Among 13 crystals that contain vanadium, we seek one with a maximum zone-centre phonon frequency without LO shift of 614 cm⁻¹ ± 30 cm⁻¹, computing candidates in turn with PBE using VASP.

From earlier calculations, the candidates have the following mean nearest-neighbour distances:

```
candidate	mean nearest-neighbour distance (Å)
VN (WC type)	2.064
VO2 (fluorite)	2.058
VWN2 (Imm2)	2.126
VRuSi2 (P4/mmm)	2.555
K2TaVO6 (Fm-3m)	2.098
VCu3S4 (P-43m)	2.252
Ta2VMn (P2/m)	2.626
V2H (C222)	1.788
VO2 (P4_2/mnm)	1.925
TaVN2 (P-3m1)	2.135
VGaO4 (Cmmm)	1.899
VH (rock salt)	1.973
VGaO4 (I-4m2)	1.892
```

For crystals that contain vanadium, earlier results link a larger mean nearest-neighbour distance mostly to a lower maximum zone-centre phonon frequency without LO shift. This guides the selection.

The first candidate, V2H, gives 1509 cm⁻¹.

The value is too high. VRuSi2, with a larger mean nearest-neighbour distance (2.555 Å), gives 364 cm⁻¹.

This is too low, so a crystal with a smaller mean nearest-neighbour distance follows: VCu3S4 (2.252 Å), giving 437 cm⁻¹.

Too low. A smaller mean nearest-neighbour distance is needed, so VWN2 (mean nearest-neighbour distance 2.126 Å) is calculated, giving 634 cm⁻¹.

This crystal meets the target of 614 cm⁻¹, ending the search after four runs.